At which pressure does the lattice parameter c of TaVMoO8 (Cm) reach 3.846 Å, to within 0.007 Å? Calculations with MACE-MPA-0 in MACE answer this. The choice is restricted to 0, 2.5, 5, 7.5 and 10 GPa.

The first run, at 5 GPa, gives 3.893 Å. So far the result is too high. It is known that pressure usually shortens the lattice parameters. The search therefore moves to 10 GPa, which gives 3.849 Å. This is close enough, and the search ends.